## Finding the right biaxial strain in the (0001) plane for a chosen elastic constant C33 in Si3Sn (P3m1)

The aim is to find the biaxial strain in the (0001) plane that gives Si3Sn (P3m1) an elastic constant C33 of 174.8 GPa, within 0.5 GPa. This is worked out with a series of calculations using PBEsol in Quantum ESPRESSO. Results can be obtained for -2.4, -1.6, -0.8 and 0 % and nothing in between.

We start at 0 % and get 168.1 GPa. The opening run sat at one end of the range of settings, and its value was too low. With only one direction left to explore, we move to -0.8 %, which produces 171.9 GPa. The last two runs, joined by a straight line, reach the target at roughly -1.41 %. So the next run is at -1.6 %, the nearest setting available, giving 174.8 GPa. That is within the tolerance, so the search ends here after three runs.